Target volume per atom for Cu2Sb (P4/nmm): search over biaxial strain in the (001) plane

Goal: a volume per atom of 16.422 Å³ for Cu2Sb (P4/nmm), within 0.030 Å³, by varying the biaxial strain in the (001) plane. All runs use r2SCAN in the unnamed plane-wave code. Calculations can be run at -1.5, -0.75, 0, +0.75 and +1.5 % and at no other settings.

Starting at 0 %, the result is 16.147 Å³.

With the value too low, the search moves toward +0.75 % because stretching a crystal usually gives it more volume. That run gives 16.282 Å³.

Drawing a straight line through the last two runs puts the target at about +1.53 %. The run at +1.5 %, nearest to it, gives 16.415 Å³.

That is close enough to 16.422 Å³, and no further runs are made.